For InBi2 (P6/mmm), the share of Bi replaced by Sb was varied to bring the mean nearest-neighbour distance to 3.148 Å, within 0.009 Å. Each run was an r2SCAN calculation in VASP 6.6.1. Because runs were possible at 0, 25, 50, 75 and 100 % only, the search was restricted to this set of settings.

The first setting tried was 0 %, and the result was 3.297 Å. With the first result too high at the outermost setting, only one direction was left to search. I then ran 50 %, and it gave 3.194 Å. From a straight line through the two most recent runs, the target lay at about 72 %. The next run was made at 75 %, the nearest available setting, and gave 3.148 Å. As this was close enough to 3.148 Å, the search was finished.